We looked for the biaxial strain in the (11-20) plane at which the maximum zone-centre phonon frequency without LO shift of SiSn (R-3m) comes to 424.4 cm⁻¹, allowing a tolerance of 2.0 cm⁻¹. Each run used PBE in CP2K. Calculations are available only at the following settings: -1, 0, +1 and +2 %.

A first calculation at 0 % yields 434.8 cm⁻¹.

The result lies above the target. To learn which way to move, a second run was made at +1 %, and it gives 424.3 cm⁻¹.

That meets the target within the tolerance, which ends the search after two runs.

Interpolation between the runs gives about +0.99 % as the setting for exactly 424.4 cm⁻¹.